Among 9 crystals that contain gallium, we look for a band gap of 0.9 eV within 0.1 eV, computing each candidate with LDA in PySCF. The structures come from a prior relaxation with PBEsol. The following table gives the known mean atomic mass of each candidate:

| candidate | structure | mean atomic mass (u) |
|---|---|---|
| GaAs | zinc blende | 72.3 |
| AlGa2P3 | P3m1 | 43.2 |
| LuGaO3 | P6_3/mmc | 58.5 |
| Ga2O3 | R-3c | 37.5 |
| AlGa2N3 | P6_3mc | 34.7 |
| AlGaSe3 | Cc | 66.7 |
| Al2GaIn3P6 | P3m1 | 54.5 |
| Ga4As3P | P-43m | 66.8 |
| TbYGa4 | P6/mmm | 87.8 |

Among crystals that contain gallium, a higher mean atomic mass has mostly gone together with a smaller band gap in earlier results, and the search makes use of this.

For AlGa2N3, the first candidate, we obtain a band gap of 2.5 eV. The result lies above the target. We move to a higher mean atomic mass and choose AlGaSe3 (66.7 u), which yields 1.3 eV. From a linear estimate through the last two points, the target lies at a mean atomic mass of about 77.4 u. GaAs, at 72.3 u, comes closest and returns 0.3 eV. The last two results define a line that meets the target at a mean atomic mass of roughly 68.9 u. We choose Ga4As3P, with 66.8 u, and get 0.6 eV. We end the search after four runs with no crystal found. Applied to the values obtained, the rule that guides the search requires a mean atomic mass between 66.7 u and 66.8 u. All untried candidates lie outside this window. The closest value is Ga4As3P's, 0.6 eV.